### Selection from crystals of space group P3m1 that contain phosphorus on the basis of bulk modulus

The task is to find which of 12 crystals of space group P3m1 that contain phosphorus has a bulk modulus of 58.54 GPa, to within 5.00 GPa. The bulk modulus is calculated for one candidate at a time with PET-OMat-S in UPET. The formation energy of each candidate is known from earlier calculations and is listed below.

| candidate | formation energy (eV/atom) |
|---|---|
| Al3P2N | -0.6074 |
| GaTlAsP | -0.0268 |
| Al4In2AsP5 | -0.4461 |
| AlBPN | -0.7740 |
| In3SbP2 | -0.1401 |
| CdGePN | 0.0854 |
| Al3SbPN | -0.3051 |
| Al4In2As5P | -0.1399 |
| Al2GaP3 | -0.5592 |
| TiTaMoP3 | -0.8835 |
| Ta2NbMoP4 | -0.8639 |
| Al2In4P3N3 | -0.1559 |

The selection draws on earlier results for crystals of space group P3m1 that contain phosphorus, in which a higher formation energy has mostly been accompanied by a lower bulk modulus.

First candidate: TiTaMoP3, giving a bulk modulus of 173.34 GPa. Being too high, this points towards a higher formation energy. The candidate Al4In2As5P, with a formation energy of -0.1399 eV/atom, gives 71.25 GPa. The last two results, joined by a straight line, point to a formation energy of about -0.0473 eV/atom. GaTlAsP, with -0.0268 eV/atom, is the closest remaining candidate and gives 51.41 GPa. Search closed after three runs. On the results to date and the rule used to guide the search, the required crystal should have a formation energy between -0.1399 eV/atom and -0.0268 eV/atom. None of the candidates not yet tried falls within that range. The nearest result was that of GaTlAsP, at 51.41 GPa.